The question is which of 15 point defects in crystals that contain aluminium has a substitution energy of 6.0 eV, within 0.2 eV. The substitution energy is calculated with PBEsol in VASP, one candidate at a time. The following table gives, for each candidate, the distance to the site's neighbours obtained in earlier calculations.

| candidate | crystal structure | defect | mean distance to neighbours (Å) |
|---|---|---|---|
| TiAlCoAg | P4mm | Hf-doped, −3.6% biaxial strain in the (001) plane, cell of 32 atoms | 2.80 |
| Al2Ga3InP6 | Pmm2 | Pb-doped, cell of 24 atoms | 2.65 |
| Al2SiO5 | Pnnm | Zn-doped, cell of 32 atoms | 2.06 |
| Al2Ru | P4/mmm | Ga-doped, cell of 24 atoms | 2.76 |
| KNa3Al2In2 | P-4m2 | Tl-doped, cell of 32 atoms | 3.20 |
| AlBN2 | P3m1 | Zn-doped, −1% biaxial strain in the (0001) plane, cell of 36 atoms | 1.97 |
| InAlSb2 | P-4m2 | Ga-doped, −2.25% biaxial strain in the (001) plane, cell of 32 atoms | 2.65 |
| AlB5N6 | R3 | Si-doped, cell of 48 atoms | 1.84 |
| Al5GaSb2As4 | Cm | Si-doped, cell of 24 atoms | 2.45 |
| TaNbAl6 | C2/m | Fe-doped, cell of 24 atoms | 2.78 |
| VAlFe2 | Heusler | Zn-doped, cell of 32 atoms | 2.49 |
| Ga3AlN4 | P-43m | B-doped, cell of 32 atoms | 1.64 |
| Al2Se3 | Cc | I-doped, cell of 30 atoms | 2.65 |
| Al2AsP | R3m | S-doped, +1.5% biaxial strain in the (0001) plane, cell of 28 atoms | 2.45 |
| Al2CuAgTe4 | I-4 | Bi-doped, cell of 32 atoms | 2.70 |

Earlier results for point defects in crystals that contain aluminium show that those with a larger distance to the site's neighbours mostly have a lower substitution energy, and this guides the choice of candidates.

The calculation for Si-doped Al5GaSb2As4, the first candidate, yields a substitution energy of 1.6 eV. Since the result lies below the target, the next candidate should have a smaller distance to the site's neighbours. The crystal Si-doped AlB5N6, with 1.84 Å, gives 11.1 eV. By a linear estimate from the last two results, the target corresponds to a distance to the site's neighbours near 2.17 Å. The closest remaining candidate is Zn-doped Al2SiO5 (2.06 Å), which yields 6.0 eV. This result lies within the tolerance, and the crystal is the one sought.